For TaNbO4 (Cmmm), the pressure is sought at which the lattice parameter a comes to 7.014 Å, with a tolerance of 0.004 Å. Each run uses SevenNet-0 as implemented in SevenNet 0.13.0. The available runs are restricted to the settings 0, 3, 6, 9 and 12 GPa.

At 12 GPa, the first run yields 6.932 Å.

As the current value is too low and pressure usually shortens the lattice parameters, the search moves to 9 GPa. The result there is 6.951 Å.

A linear estimate from the last two runs places the target near -0.9 GPa. The closest setting available, 0 GPa, yields 7.015 Å.

The result agrees with the target of 7.014 Å within the tolerance, so no further run is needed.